I search for the biaxial strain in the (001) plane that gives Ba2SrTi3O9 (P4mm) a band gap of 1.801 eV, within 0.007 eV. The runs use PBEsol in VASP. Keep in mind that the setup allows -2.4, -1.2, 0, +1.2 and +2.4 % and nothing else.

The first result, at -1.2 %, is 1.814 eV. The value is too high. With only one run I cannot tell the direction, so I try 0 % next and get 1.780 eV. Although 1.801 eV falls between the results for the neighbouring settings -1.2 % and 0 %, neither of them comes within the tolerance, so the search ends without a match. Of the two, -1.2 % comes closest with 1.814 eV, and interpolating linearly between them puts the target near -0.7 %.